The goal: among 8 crystals of space group Fd-3m that contain oxygen, find a minimum direct gap of 2.89 eV. Within 0.07 eV is fine. The minimum direct gap comes from r2SCAN+D3(BJ), run in the unnamed plane-wave code, candidate by candidate. First, the mean nearest-neighbour distance of each candidate. These come from earlier calculations.

```
candidate	mean nearest-neighbour distance (Å)
Y2Zr2O7	2.129
La2Hf2O7	2.152
AgPO3	1.847
TaAgO3	2.102
AgNbO3	2.101
Lu2Zr2O7	2.119
Sc2Zr2O7	2.100
VAgO3	1.984
```

Here is a useful trend. Among crystals of space group Fd-3m that contain oxygen, when the mean nearest-neighbour distance is larger, the minimum direct gap is mostly larger too. Earlier results show this. We follow it.

We start with TaAgO3. Its minimum direct gap comes out at 1.95 eV.

The value is too low, so we move to a larger mean nearest-neighbour distance. We take La2Hf2O7 (2.152 Å) and get 4.86 eV.

The straight line through the last two results hits the target near 2.118 Å in mean nearest-neighbour distance. Of the crystals left, Lu2Zr2O7 is nearest, with 2.119 Å. It comes out at 2.87 eV.

That is within the tolerance of the target. So we have found it, after three runs.